We want to know the share of Se replaced by S at which Ga2Se3 (Cc) has a mean nearest-neighbour distance of 2.379 Å, to within 0.006 Å. The runs below were done with PBE in GPAW 26.7.0. Calculations are available only at the following settings: 0, 33.3, 50, 83.3 and 100 %.

The search begins with a run at 33.3 %. The result is 2.395 Å. The result is above the target. A single run does not tell us the direction, so a second one follows at 0 %, giving 2.425 Å. A linear estimate from the last two runs puts the target near 51 %. We use the closest available setting, 50 %, and get 2.379 Å. With this result the target of 2.379 Å is met, and the search ends.